## Screening crystals that contain europium by volume per atom

Goal: among 11 crystals that contain europium, find one with a volume per atom of 24.79 Å³, within 0.70 Å³. Volume per atom is calculated one candidate at a time with PBE+U in VASP. Mean atomic mass is already known for all candidates:

| candidate | structure | mean atomic mass (u) |
|---|---|---|
| Eu2MoB2 | Pnma | 84 |
| BaEu2Rh4Ge16 | I4/mmm | 88 |
| EuGa8Cu4 | Fmmm | 74 |
| Eu2RhIrGe2 | Pmc2_1 | 124 |
| Eu2CdB2O6 | C2/m | 49 |
| Eu3Al4Pt4 | Cmcm | 122 |
| Eu3ScBi5 | Cmcm | 172 |
| Eu5Mn2C6 | R-3m | 72 |
| EuNiGe | P2_1/c | 94 |
| Eu2PbBi2 | Ibam | 186 |
| EuCu4P2 | P4_2/mnm | 67 |

Guide for the selection: in earlier results for crystals that contain europium, mean atomic masses and volumes per atom mostly rise together.

1. The first crystal calculated is EuCu4P2, with a volume per atom of 15.09 Å³.
2. This lies below the target. A crystal with a higher mean atomic mass is tried next: Eu2RhIrGe2, at 124 u. The result is 20.57 Å³.
3. A straight line through the last two results puts the target at a mean atomic mass of about 168 u. Closest remaining: Eu3ScBi5 (172 u), giving 31.70 Å³.

Search closed without a match. From the results so far and the selection rule, the wanted crystal should have a mean atomic mass between 124 u and 172 u, but none of the untried candidates falls in that range. Closest result: 20.57 Å³ for Eu2RhIrGe2.